Question: at what shear strain between [100] and [010] is the mean nearest-neighbour distance of Y3Sc2InN6 (Cm) equal to 2.2878 Å, within 0.0020 Å? Method: PET-OMat-S calculations with UPET. The choice is limited to 0, +1.5, +3 and +4.5 %, the only settings at which runs can be made.

The search begins at 0 %, which gives 2.3248 Å.

The first result, taken at an end of the range, was too high. That leaves settings on one side only, so we go on with +1.5 %, which yields 2.3143 Å.

A linear estimate from the last two runs points to about +5.3 %, so we run at +4.5 %, the closest setting, and get 2.2889 Å.

That is close enough to 2.2878 Å, so we stop.

The following table summarises each run in the order of calculation.

\begin{tabular}{lr}
\hline
strain (\%) & mean nearest-neighbour distance (Å) \\
\hline
0 & 2.3248 \\
1.5 & 2.3143 \\
4.5 & 2.2889 \\
\hline
\end{tabular}